At which isotropic strain does the pressure of BeSe (zinc blende) come to 6.6 GPa? We accept results within 0.6 GPa. The calculations use PBE in the unnamed code. Only the following settings are possible for the runs: -3, -2.5, -2, +0.5 and +3 %.

At -2 %, the first run gives 5.1 GPa. The result was too low, so the setting had to change. From physics, compressing the lattice raises the pressure. This points to -3 %, which gave 8.2 GPa. The last two runs give a linear estimate of about -2.48 %. The nearest available setting is -2.5 %. It gives 6.6 GPa. So the target of 6.6 GPa is met within the tolerance. It took three runs.